# Screening of crystals that contain selenium for a target band gap

The question was which of 13 crystals that contain selenium would reach a band gap of 0.73 eV, to within 0.07 eV. To answer it, the band gap was calculated for one candidate after another with r2SCAN, using GPAW.

The known mean atomic mass of the candidates is listed in the next table.

| candidate | structure | mean atomic mass (u) |
|---|---|---|
| ZnCd3Se4 | Pc | 90 |
| Hg5Te3Se2 | Cm | 154 |
| InAgSe2 | R-3m | 95 |
| Ba2GeTe2Se2 | P2_1/m | 109 |
| NaGa2AgSe4 | I-4 | 73 |
| Cu3PSe4 | Pmn2_1 | 67 |
| HfSnTe2Se2 | C2 | 118 |
| BeSe | rock salt | 44 |
| Li2SeS | P6_3mc | 31 |
| Mg4TeSe3 | Pm-3m | 58 |
| PdBiSe | P2_13 | 131 |
| Rb2SeCl6 | Fm-3m | 51 |
| Cd4Te3Se | P4/mmm | 114 |

The choice was guided by earlier results for crystals that contain selenium, in which a higher mean atomic mass was mostly found together with a smaller band gap. The first candidate was NaGa2AgSe4, with a calculated band gap of 1.51 eV. Since the result was above the target, I moved to a higher mean atomic mass and took Ba2GeTe2Se2 (109 u). This gave 1.19 eV. Because the result was too high, the search turned to a higher mean atomic mass. PdBiSe, with a mean atomic mass of 131 u, gave 0.00 eV. From a straight line through the last two results, the target corresponded to a mean atomic mass of about 118 u. Among the candidates left, HfSnTe2Se2 was nearest at 118 u. Its result was 0.68 eV. This was the crystal that was being looked for, so the search ended.